This brief looks for the share of Zr replaced by Sn at which Ba2SrZr3O9 (P-3m1) has a formation energy of -2.5837 eV/atom, to within 0.0600 eV/atom. The calculations use PBE and are run with VASP. For reference, the available settings are 0, 33.3, 66.7 and 100 %, and no others.

Starting at 0 %, the calculation gives -3.2864 eV/atom. Since the first run already used the outermost setting and fell short, only one side of the range is left to try. With 33.3 %, the value comes out at -2.9341 eV/atom.

A linear estimate based on the two most recent runs points to about 66 %. Running at the nearest setting, 66.7 %, gives -2.5635 eV/atom. That is close enough to the target of -2.5837 eV/atom, and the search stops here.

The following table gathers these runs in the sequence in which they were performed.

| share replaced (%) | formation energy (eV/atom) |
|---|---|
| 0 | -3.2864 |
| 33.3 | -2.9341 |
| 66.7 | -2.5635 |